The aim is to determine at which number of layers the minimum direct gap of SnSe2 (CdI2 type) reaches 1.128 eV, within 0.010 eV. This is addressed with calculations at the PBE+D3 level in CP2K. The crystal structures had been relaxed with PBE+D3(BJ) beforehand. Calculations are available only at 1, 2, 3 and 5 layers.

A first calculation at 3 layers yields 0.928 eV. The value lies below the target, but with only one point the direction in which to proceed is undetermined. A run at 2 layers gives 0.935 eV.

The change was in the right direction, though insufficient. Continuing further, a run at 1 layer gives 1.121 eV. This satisfies the tolerance. The search therefore ends, having required three runs in total.